Finding the biaxial strain in the (0001) plane that gives Si3Sn4C9 (P3m1) a target density

Our aim is a density of 5.11 g/cm³ for Si3Sn4C9 (P3m1), within 0.01 g/cm³. The setting to vary is the biaxial strain in the (0001) plane, and each run is an rVV10 calculation in the unnamed plane-wave code. Runs can be done at 0, +0.8, +1.6 and +2.4 %, but not at any setting in between or beyond.

Our starting point is 0 %, which gives 5.19 g/cm³.

So far the value is too high. Since stretching a crystal usually lowers its density, the next setting to try is +0.8 %, which gives 5.11 g/cm³. This lies within the tolerance, and we stop here after two runs.